Calculations with PBEsol in GPAW are used to find the strain along [001] under uniaxial stress at which NbCu3S4 (P-43m) has a density of 4.29 g/cm³, to within 0.01 g/cm³. Calculations are available for -1, 0, +1 and +2 % only.

The first calculation, at 0 %, results in 4.26 g/cm³.

The result is too low, and stretching a crystal usually lowers its density. The next setting is therefore -1 %, for which 4.29 g/cm³ is obtained. The target of 4.29 g/cm³ is met within the tolerance, and the search is stopped.